This section looks for the pressure at which the minimum direct gap of BaLiLaTeO6 (F-43m) is 3.65 eV, within 0.03 eV. All runs use PBEsol in the unnamed code. Calculations can be carried out only at the following settings: 0, 4, 8 and 16 GPa.

At 0 GPa, the first run gives 3.31 eV. With the first run at the end of the available range and its result too low, all remaining candidates lie on one side. 4 GPa is tried next and gives 3.48 eV. A straight line through the last two runs reaches the target at about 8.0 GPa. The nearest available setting is 8 GPa, which gives 3.64 eV. Here the result falls within the tolerance, which concludes the search.